## Biaxial strain in its plane needed for a given mean nearest-neighbour distance in Sb2Te2S (single layer)

Runs with LDA in VASP are used to find the biaxial strain in its plane at which Sb2Te2S (single layer) reaches a mean nearest-neighbour distance of 2.885 Å. A deviation of up to 0.001 Å is accepted. The runs are limited to -0.75, 0, +0.75 and +1.5 %.

First run: at 0 %, the value is 2.872 Å.

The value so far is too low. We know that stretching a crystal usually moves its atoms apart. This points to +0.75 % as the next setting. It gives 2.879 Å.

A straight line through the last two runs reaches the target at about +1.39 %. The nearest available setting is +1.5 %. It gives 2.885 Å.

This is within the tolerance of the target, 2.885 Å. The search ends here, after three runs.